# Finding the strain along [0001] under uniaxial stress that gives C (P6_3/mmc) a chosen volume per atom

Target: a volume per atom of 5.748 Å³ ± 0.009 Å³ for C (P6_3/mmc). Setting varied: strain along [0001] under uniaxial stress. Method: PET-OMat-S, run in UPET 0.3.1. Runs are possible only at the following settings: -0.8, 0, +0.8 and +1.6 %.

First run: 0 %, giving 5.720 Å³.

+0.8 % is chosen next, because the value is too low and stretching a crystal usually gives it more volume. It gives 5.764 Å³.

Neither 0 % nor +0.8 %, which are neighbours, gives a result within the tolerance of the target, although 5.748 Å³ lies between their results. The best is +0.8 % at 5.764 Å³. Interpolating linearly gives about +0.51 % for the target.